# A screen of crystals that contain lanthanum for a given bulk modulus

The aim is to find, among 12 crystals that contain lanthanum, one with a bulk modulus of 124.0 GPa (tolerance 3.0 GPa). Candidates are calculated one by one using MACE-MPA-0 in MACE.

The table below lists the mean nearest-neighbour distance of each candidate, taken from earlier calculations.

| candidate | mean nearest-neighbour distance (Å) |
|---|---|
| La2ZnGaNi8 (P-6m2) | 2.5324 |
| La3YCl4O4 (I4mm) | 2.5882 |
| LaY3O6 (Pm) | 2.2944 |
| La2MgHfO6 (R3) | 2.1413 |
| LaAl3Ag2 (P6/mmm) | 2.8178 |
| La4InTe3 (I4/mmm) | 3.2498 |
| NaLa3Au2O6 (C2/m) | 2.1530 |
| La2AlFeO6 (R-3) | 2.0362 |
| KLaRu2S6 (P4/mmm) | 2.5154 |
| La2PN (P4/mmm) | 2.8470 |
| LaScAlBiO6 (R3) | 2.0472 |
| LaPb2Bi (P4/mmm) | 3.4570 |

Among crystals that contain lanthanum, a larger mean nearest-neighbour distance has mostly gone with a lower bulk modulus in earlier results. The search used this as a guide.

1. The first candidate is La3YCl4O4, with a bulk modulus of 60.9 GPa.
2. The value is below the target, so La2AlFeO6 is chosen for its smaller mean nearest-neighbour distance of 2.0362 Å. Its result is 164.3 GPa.
3. Taking the last two results as points on a straight line places the target at a mean nearest-neighbour distance near 2.2513 Å. With 2.2944 Å, LaY3O6 is the nearest remaining candidate. It gives 124.0 GPa.

The search ends with this crystal, whose result is within the tolerance.